**Effective electron mass of crystals of space group P-6m2: locating a target value**

Problem: which of 12 crystals of space group P-6m2 has an effective electron mass of 1.00 mₑ, within 0.03 mₑ? The effective electron mass is calculated with LDA in GPAW, one candidate at a time. For each candidate, the minimum direct gap is already available from previous calculations:

```
candidate,minimum direct gap (eV)
WMoO4,1.3
BaLiBi,0.3
LuY2ScO6,3.2
NaZnCO3F,2.2
WMoSe4,1.4
BP,0.7
Sc5GaN6,1.5
SrLiAs,0.8
Mg2PCl,1.1
Al2SeS,2.2
In2SeS,0.5
La2LuScO6,3.4
```

For crystals of space group P-6m2, earlier results indicate that the effective electron mass is mostly larger where the minimum direct gap is larger. The choice of candidates follows this trend.

WMoSe4 is calculated first and gives 0.47 mₑ. The last result is too low, so the next candidate has a larger minimum direct gap: LuY2ScO6, with 3.2 eV. It gives 0.90 mₑ. To raise the result, La2LuScO6 is taken next, with a larger minimum direct gap of 3.4 eV. It gives 0.98 mₑ. This crystal meets the target 1.00 mₑ within the tolerance, so it is the one sought. The search ends after three runs.